**Finding a crystal with a given bulk modulus among crystals of the CsCl type**

The task: among 12 crystals of the CsCl type, find one with a bulk modulus of 84.7 GPa, give or take 6.0 GPa. Each candidate is calculated separately with MACE-MPA-0, using MACE.

We start from the mean nearest-neighbour distance of the candidates, which earlier calculations provide:

| candidate | mean nearest-neighbour distance (Å) |
|---|---|
| YAu | 3.125 |
| LuAg | 3.090 |
| GdMn | 3.063 |
| ZnAg | 2.755 |
| BeNi | 2.268 |
| InRh | 2.804 |
| RuSi | 2.540 |
| GaNi | 2.527 |
| FeRh | 2.612 |
| AlNi | 2.498 |
| InNi | 2.726 |
| LuMg | 3.233 |

This trend holds for crystals of the CsCl type in earlier results: a larger mean nearest-neighbour distance mostly comes with a lower bulk modulus. It helps us decide which candidate to try.

1. First up is FeRh, with a result of 198.1 GPa.
2. Too high a result points to a larger mean nearest-neighbour distance, and GdMn, at 3.063 Å, is calculated next, yielding 49.6 GPa.
3. Since the result is too low, ZnAg comes next. Its mean nearest-neighbour distance of 2.755 Å is smaller. The calculation gives 87.3 GPa.

This crystal fits the target, and the search is done.